### Selecting a crystal from aluminium vacancies by its defect formation energy

Which of 15 aluminium vacancies has a defect formation energy of 4.873 eV, within 0.300 eV? I calculate the defect formation energy with r2SCAN in VASP, one candidate at a time.

From earlier calculations I already have the outward shift of the neighbours for every candidate:

| candidate | crystal structure | defect | mean outward shift of neighbours (Å) |
|---|---|---|---|
| AlP | zinc blende | Al vacancy, cell of 53 atoms | 0.02 |
| TiAl6W | C2/m | Al vacancy (next to 8 Al, 2 Ti and 2 W), cell of 23 atoms | -0.02 |
| TiAl2 | I4_1/amd | Al vacancy (next to 6 Al and 6 Ti), cell of 23 atoms | -0.02 |
| Al4Ga2As3P3 | Pm | Al vacancy (site 1 of 4), cell of 23 atoms | 0.04 |
| TiTa2NbAl12 | Pmmm | Al vacancy (site 5 of 6), cell of 31 atoms | -0.03 |
| ScAlN2 | P4/mmm | Al vacancy, cell of 31 atoms | 0.23 |
| AlF3 | ReO3 type | Al vacancy, cell of 31 atoms | 0.00 |
| Al4Ni3Pt | P4/mmm | Al vacancy (13-fold site), cell of 31 atoms | -0.02 |
| Nb6AlGa | Pm-3 | Al vacancy, cell of 31 atoms | 0.02 |
| Al2InN3 | P3m1 | Al vacancy (site 3 of 4), cell of 47 atoms | 0.20 |
| NbAl10Mo | P312 | Al vacancy (site 5 of 5), cell of 35 atoms | -0.01 |
| Al5Ga3As8 | Cm | Al vacancy (site 4 of 4), cell of 31 atoms | -0.07 |
| Al5Cu | P-3m1 | Al vacancy (site 2 of 3), cell of 23 atoms | -0.02 |
| Sc3Al2InN6 | C2 | Al vacancy (site 2 of 2), cell of 35 atoms | 0.17 |
| Al2Ni | CdI2 type | Al vacancy, cell of 26 atoms | 0.02 |

In earlier results for aluminium vacancies, the defect formation energy was mostly higher when the outward shift of the neighbours was larger. This guides the search.

First I calculate the Al vacancy in Al2InN3 and get 9.247 eV.

Above the target. A crystal with a smaller outward shift of the neighbours comes next, the Al vacancy in Sc3Al2InN6 with 0.17 Å, giving 8.141 eV.

Too high, so I move to a smaller outward shift of the neighbours and pick the Al vacancy in Al4Ga2As3P3 (0.04 Å). The result is 4.743 eV.

With this crystal the search is complete after three runs.